A band gap of 1.56 eV, within 0.10 eV, is the target for a search among 15 crystals that contain sulfur. The calculations use rSCAN in GPAW, one candidate after another. The table gives the formation energy of the candidates, known from earlier calculations.

```json
[
  {"candidate": "AgGaS2", "structure": "I-42d", "formation energy (eV/atom)": -0.647},
  {"candidate": "Li3SbS4", "structure": "I-43m", "formation energy (eV/atom)": -0.864},
  {"candidate": "CdPbS2", "structure": "P3m1", "formation energy (eV/atom)": -0.606},
  {"candidate": "Ag2GeS3", "structure": "Cmc2_1", "formation energy (eV/atom)": -0.311},
  {"candidate": "Li2S", "structure": "antifluorite", "formation energy (eV/atom)": -1.514},
  {"candidate": "GeS", "structure": "rock salt", "formation energy (eV/atom)": -0.171},
  {"candidate": "MgZnS2", "structure": "P3m1", "formation energy (eV/atom)": -1.323},
  {"candidate": "GaAuS2", "structure": "I-42d", "formation energy (eV/atom)": -0.468},
  {"candidate": "CuBSeS", "structure": "I2_12_12_1", "formation energy (eV/atom)": -0.313},
  {"candidate": "Hg2SeS", "structure": "P-4m2", "formation energy (eV/atom)": -0.279},
  {"candidate": "Ga2CS", "structure": "P3m1", "formation energy (eV/atom)": -0.151},
  {"candidate": "Al2CS", "structure": "P3m1", "formation energy (eV/atom)": -0.631},
  {"candidate": "MgZn2S3", "structure": "P3m1", "formation energy (eV/atom)": -1.214},
  {"candidate": "GaCuS2", "structure": "I-42d", "formation energy (eV/atom)": -0.732},
  {"candidate": "SrAg2S2", "structure": "P-3m1", "formation energy (eV/atom)": -1.057}
]
```

Among crystals that contain sulfur, a higher formation energy has mostly gone with a smaller band gap in earlier results, and the search uses this as a guide.

Starting with Hg2SeS, the result is 0.00 eV. The result is too low. A crystal with a lower formation energy follows, Li3SbS4 at −0.864 eV/atom, and gives 2.34 eV. The last two results, joined by a straight line, call for a formation energy near −0.669 eV/atom. Among those left, AgGaS2 (−0.647 eV/atom) is closest. It gives 1.47 eV. The result lies within the tolerance, so this crystal is the one sought. The search took three runs.